# Finding the biaxial strain in the (0001) plane at which SiC (wurtzite) reaches a target volume per atom

The aim here is to find the biaxial strain in the (0001) plane at which the volume per atom of SiC (wurtzite) equals 11.07 Å³ to within 0.04 Å³. The calculations use PBE as implemented in SIESTA 5.4.2. Calculations are available only at -2, -1, 0, +1 and +2 %.

The initial run is made at -1 % and gives 10.46 Å³.

So far the value is too low. It is known that stretching a crystal usually gives it more volume. The next run accordingly used 0 % and obtained 10.65 Å³.

A straight line through the last two runs reaches the target at about +2.2 %. The nearest available setting is +2 %, which gives 11.05 Å³.

This meets the target 11.07 Å³ within the tolerance, and no further run is needed.